## A search over crystals of space group Pm for a target maximum zone-centre phonon frequency without LO shift

The goal is a maximum zone-centre phonon frequency without LO shift of 329.6 cm⁻¹, within 20.0 cm⁻¹. The candidates are 14 crystals of space group Pm. We compute them one by one using PET-MAD-S 1.6 in UPET 0.3.1.

First, the known values. Earlier calculations give each candidate's mean nearest-neighbour distance, as listed here.

```
candidate	mean nearest-neighbour distance (Å)
Sc2Sb2Te5Se	2.870
Mg2ZnCdSe4	2.526
Zn3CdSeS3	2.372
NaScAl4	2.840
In3B5As8	2.126
Zr2TiPdSi4	2.508
Si5GeP8	2.242
AlIn2AsN4	1.945
Si2GePb3N8	1.877
ZnCd3Te4	2.744
Hf3TaSi3Ge	2.556
Ta2WCN2	2.076
Zr4HfTi3Si8	2.537
Al2GaIn5Sb2N6	2.115
```

Among crystals of space group Pm, earlier results link the two properties. A larger mean nearest-neighbour distance mostly comes with a lower maximum zone-centre phonon frequency without LO shift. That guides the next choice. Take Sc2Sb2Te5Se first. It gives 240.8 cm⁻¹. That is too low. So we want a crystal whose mean nearest-neighbour distance is smaller. We take NaScAl4, with a mean nearest-neighbour distance of 2.840 Å. It gives 331.0 cm⁻¹. This is close enough to 329.6 cm⁻¹. So this crystal is the one we wanted.